**Finding the shear strain between [001] and [110] that gives CdTe (zinc blende) a chosen mean nearest-neighbour distance**

This section searches for the shear strain between [001] and [110] that brings the mean nearest-neighbour distance of CdTe (zinc blende) to 2.820 Å, to within 0.001 Å, using MS0 calculations in VASP 6.6.1. Calculations can be run only at the settings 0, +1.5, +3 and +4.5 %, so the answer has to be taken from among these values.

The result of the first run, at 0 %, is 2.828 Å.

The search began at the edge of the available settings, where the result came out too high. This leaves one direction open, and the run with +1.5 % gives 2.824 Å.

A linear estimate from the last two results places the target near +3.0 %, so the next run is at +3 %, the closest setting. It gives 2.820 Å.

This is within the tolerance of the target, so the search ends after three runs.